Question: which pressure gives CaCN2 (R-3m) an elastic constant C33 of 262 GPa, within 3 GPa? It is answered by runs with PBEsol in Quantum ESPRESSO 7.5. Runs can be done only at 0, 2, 4, 6 and 8 GPa.

Run one is made at 0 GPa and gives 214 GPa. Result of the first run: too low, at an extreme setting. That leaves the settings on one side only. Next: 4 GPa, which gives 247 GPa.

From the last two runs, a linear estimate gives about 5.8 GPa. Of the settings available, 6 GPa is nearest: 264 GPa. Result: 6 GPa, where the value is 264 GPa. It took three runs to get there.